The question addressed by these SevenNet-0 calculations in SevenNet is at which share of N replaced by O the distance to the site's neighbours of InAlN2 (Cm) equals 2.1266 Å, within a tolerance of 0.0020 Å. Only the settings 0, 6.25, 12.5 and 25 % were available for the runs.

We start at 25 %, where the calculation yields 2.1502 Å. The opening run sat at one end of the available settings, and the value it produced was too high. The remaining candidates all lie on one side, so 6.25 % comes next. Its result is 2.1266 Å. The value of 2.1266 Å at 6.25 % satisfies the target of 2.1266 Å, and the search is complete after two runs.